### Search among crystals of space group R-3m that contain silicon for a crystal with a prescribed c-axis Drude plasma energy

Calculations with the unnamed code at the PBEsol level were carried out candidate by candidate to find which of 13 crystals of space group R-3m that contain silicon has a c-axis Drude plasma energy of 3.319 eV within 0.100 eV.

The following table collects the volumes per atom of the candidates, which are known from earlier calculations.

```
candidate  volume per atom (Å³)
TaSiB2                   10.986
TiTaSi2                  16.247
YSi2                     20.395
ZrNbSi2                  17.716
HfNiSi4                  15.219
Y2Si                     28.599
CaSi2                    21.879
BaSi2                    26.475
SrSi2                    24.251
ZrTaSi2                  17.735
HfNbSi2                  17.497
TaSiGe2                  16.797
ZrMoSi2                  16.954
```

Among crystals of space group R-3m that contain silicon, a larger volume per atom has mostly gone with a lower c-axis Drude plasma energy in earlier results, and the choice of candidates is guided by this.

1. The first candidate is Y2Si, with a calculated c-axis Drude plasma energy of 2.827 eV.
2. The value lies below the target, and the next candidate, BaSi2, has a smaller volume per atom of 26.475 Å³. It yields 2.779 eV.
3. The value for BaSi2 departs further from the target, against the expected trend, so the volume per atom is evidently not the only factor. Being too low, this led us to a candidate with a smaller volume per atom, namely SrSi2 (24.251 Å³), for which the calculation gives 2.757 eV.
4. This result for SrSi2 goes against the rule of thumb, moving away from the target, and so the volume per atom cannot be all that matters. As the result is too low, CaSi2 was taken next because of its smaller volume per atom, 21.879 Å³, and it gives 2.920 eV.
5. On a linear estimate from the two most recent results, the target corresponds to a volume per atom near 16.073 Å³. The closest remaining candidate is TiTaSi2, at 16.247 Å³. Its result is 4.071 eV.
6. On a linear estimate, the target should be met at a volume per atom near 19.927 Å³. YSi2, with a volume per atom of 20.395 Å³, is the nearest of the remaining crystals and gives 3.348 eV.

The search therefore ends with this crystal, which is the one that was sought.